## A screen of films with (11-20) faces by ionisation energy

The question here is which of 13 films with (11-20) faces reaches an ionisation energy of 6.755 eV, within 0.100 eV. Candidates are calculated one after the other with HSE06@PBE, using GPAW. Before these calculations, all structures were relaxed with a different method, LDA.

Previous calculations provide the band gap of each candidate. They are summarised in the table below.

```
candidate         crystal structure             film  band gap (eV)
NaCNO(11-20)                    R3m            3.5 Å           6.23
AlGaInAs3(11-20)               P3m1            8.1 Å           1.69
CsICl2(11-20)                  R-3m            6.0 Å           3.43
YAgSe2(11-20)                  P3m1            4.1 Å           2.85
Ga2AsP(11-20)                   R3m            9.7 Å           1.40
NaNbO3(11-20)                   R3c           10.8 Å           4.55
Y3C2Br(11-20)                 P-3m1            7.2 Å           1.09
Na2BrCl(11-20)                 R-3m           11.9 Å           5.26
SiGe3(11-20)                    R3m  7.9 Å, H-capped           1.78
K2ICl(11-20)                   R-3m           11.4 Å           4.69
MgZnO2(11-20)                  R-3m            4.5 Å           1.98
Li3Sb(11-20)               P6_3/mmc            6.8 Å           1.38
AlGa2P3(11-20)                 P3m1            5.7 Å           1.07
```

Earlier results for films with (11-20) faces show that those with a larger band gap mostly have a higher ionisation energy. This guides the choice of candidates. For the first candidate, YAgSe2(11-20), the calculation gives 5.997 eV. The last result is too low, so a crystal with a larger band gap is next: CsICl2(11-20), whose band gap is 3.43 eV. It gives 6.741 eV. This crystal fits the search, and no further candidates are needed.